To see where the density of NbP (WC type) comes to 6.251 g/cm³ within 0.010 g/cm³, I varied the biaxial strain in the (0001) plane and calculated each case with PBE in CP2K. Any run I do has to be at one of -1.5, -0.75, 0, +0.75 and +1.5 %, as no other settings are possible.

I started at 0 % and got 6.364 g/cm³. The last result was too high, and since stretching a crystal usually lowers its density, +0.75 % was the sensible next setting. That run gave 6.304 g/cm³. A linear estimate from the two latest runs gives about +1.41 %. The nearest available setting is +1.5 %, and there the result was 6.245 g/cm³. This is close enough to 6.251 g/cm³, and the search ended with that run.

Here is the full list of runs, in the order I ran them.

```
strain (%)	density (g/cm³)
0	6.364
0.75	6.304
1.5	6.245
```